Biaxial strain in the (110) plane needed to reach a target density in AlNi (CsCl type)

Using PBEsol in GPAW, we determine at which biaxial strain in the (110) plane the density of AlNi (CsCl type) comes to 6.310 g/cm³, within 0.010 g/cm³. The runs were limited to -3, -2, -1 and 0 %, and any answer has to be chosen from among these settings.

The search starts at 0 %, and the value there is 6.043 g/cm³. Because stretching a crystal usually lowers its density, a result that is too low tells us which side to search on. The next run uses −2 % and gives 6.217 g/cm³. From the last two runs, a linear estimate places the target at roughly −3.1 %. The next run is at −3 %, the closest available setting, and yields 6.307 g/cm³. This meets the target within the tolerance, and the search stops after three runs.